Calculations with PBEsol in VASP are performed on one candidate at a time to find which of 11 crystals that contain magnesium has a volume per atom of 20.2 Å³, within 0.9 Å³.

The following table gives the mean atomic mass of every candidate, which is known in advance.

| candidate | structure | mean atomic mass (u) |
|---|---|---|
| MgTe | rock salt | 76 |
| MgI2 | fluorite | 93 |
| MgZn3O4 | Cmmm | 36 |
| MgAl2Ge2 | P-3m1 | 45 |
| Mg9Bi2Sb4 | C2/m | 75 |
| Mg2NCl | R-3m | 25 |
| Mg3Zn5O8 | Cm | 33 |
| MgTi2 | P-62m | 40 |
| Mg2C3 | C2/m | 17 |
| MgI2 | CdI2 type | 93 |
| MgTe | wurtzite | 76 |

In earlier results for crystals that contain magnesium, crystals with a higher mean atomic mass were mostly found to have a larger volume per atom, and this was taken into account in choosing the next candidate.

The first crystal examined is Mg2NCl, and its volume per atom is 13.8 Å³. This result is too low, so a crystal with a higher mean atomic mass is taken next: MgAl2Ge2, with a mean atomic mass of 45 u. It gives 19.7 Å³. The target of 20.2 Å³ is reached within the tolerance, and the search was completed after two runs with this crystal.